Among 13 crystals of space group C2/m that contain sulfur, a crystal with an effective electron mass of 1.4 mₑ, within 0.1 mₑ, was sought. The effective electron mass was calculated for one candidate at a time with PBE in GPAW. Earlier calculations give the following values of the minimum direct gap for the candidates.

```
candidate    minimum direct gap (eV)
AlGaS3                           1.3
TiPt2SnS8                        0.7
Mg3Zn2Be3S8                      1.8
TlAu3S2                          0.8
AgPS3                            1.7
Ca4CSI2                          0.9
NaPS3                            2.1
TlBiSeS                          0.4
HfPt2SnS8                        0.9
BiSbTe2S                         0.4
NaAu3S2                          1.1
InCdS2Br                         1.5
Na2In2S3                         1.4
```

The choice of candidates relied on earlier results for crystals of space group C2/m that contain sulfur, in which the effective electron mass is mostly larger where the minimum direct gap is larger.

Starting with BiSbTe2S, the effective electron mass comes out as 0.2 mₑ. This is below the target, so a crystal with a larger minimum direct gap was chosen next: AgPS3, whose minimum direct gap is 1.7 eV. It gives 1.4 mₑ. With this result within the tolerance, the search is complete. It required two runs.